Problem: at which biaxial strain in the (11-20) plane does the volume per atom of TaNbCN (R3m) reach 10.61 Å³, within 0.04 Å³? We answer this with calculations using LDA in VASP 6.6.1. Only the settings -1.5, 0, +1.5 and +3 % are available for the calculations.

The first run is at +3 %. It gives 11.12 Å³. Physics helps here: stretching a crystal usually gives it more volume. The current value is too high. So we move to 0 %. Its result is 10.68 Å³.

We keep going in the same direction, to -1.5 %. The value there is 10.47 Å³. Look at the neighbouring settings -1.5 % and 0 %. Their results bracket 10.61 Å³. Both miss the tolerance. The best available choice is 0 %, at 10.68 Å³. Interpolating linearly gives an estimate of about -0.5 %.